## Screening crystals of space group Pm-3m by bulk modulus

The task: find, among 17 crystals of space group Pm-3m, a crystal whose bulk modulus equals 100.3 GPa to within 10.0 GPa. LDA calculations in SIESTA 5.4.2 handle one candidate at a time. For each candidate, the table gives the mean nearest-neighbour distance known from earlier calculations.

```
candidate  mean nearest-neighbour distance (Å)
Nb4C3N                                  2.2084
Hf3TaC4                                 2.2620
Hf3AlC                                  2.3734
Sc3InN4                                 2.2465
Cd4S3O                                  2.5968
Ti4C3N                                  2.1233
Ca3SnS                                  2.7999
Mg8Si3Ge                                2.7300
Zn3CdO4                                 2.1755
Ba3SrCl8                                3.0115
Se                                      2.8148
Mg3CuO4                                 2.0831
Ca3SnSe                                 2.8795
Si                                      2.5046
Li12Bi3Sb                               2.8135
Na4H3I                                  2.7649
Ca3SnO                                  2.5501
```

Earlier results on crystals of space group Pm-3m guide the search. In that group, crystals whose mean nearest-neighbour distance is larger mostly have a lower bulk modulus. Ti4C3N comes first. Its bulk modulus is 291.7 GPa. That is too high, so we take a crystal with a larger mean nearest-neighbour distance: Mg8Si3Ge, with 2.7300 Å. It gives 59.6 GPa. Fitting a straight line to the last two results places the target at a mean nearest-neighbour distance of about 2.6236 Å. Cd4S3O, at 2.5968 Å, is the closest of those left, and its result is 102.9 GPa. That matches the target 100.3 GPa within the tolerance, and the search stops at this crystal after three runs.